For MoSi2 (I4/mmm), the pressure is to be brought to 12.5 GPa within 0.7 GPa by choosing the biaxial strain in the plane normal to [001]. Runs use PBE in the unnamed plane-wave code. The choice is restricted to -3.6, -3.17, -2.44, +0.6, +0.62, +0.99, +1.48, +1.53 and +2.86 %.

The first run, at +1.53 %, gives -4.5 GPa. +0.6 % is tried next because the value so far is too low and stretching a crystal lowers the pressure in it. The result is -1.8 GPa. The last two runs, joined by a straight line, point to about -4.326 %. The run is made at -3.6 %, the nearest setting, and gives 12.9 GPa. This is close enough, and the search ends.